The mean nearest-neighbour distance of Hg2SeS (P3m1) should come to 2.636 Å, within 0.001 Å. I searched for the biaxial strain in the (0001) plane that does this, using PBE in SIESTA. Keep in mind that the settings are limited to 0, +1, +2 and +3 %.

First I tried 0 %. The result was 2.626 Å.

The value so far is too low. We know that stretching a crystal usually moves its atoms apart. So I tried +1 % next. It gives 2.635 Å.

This lies within the tolerance of the target. The search took two runs.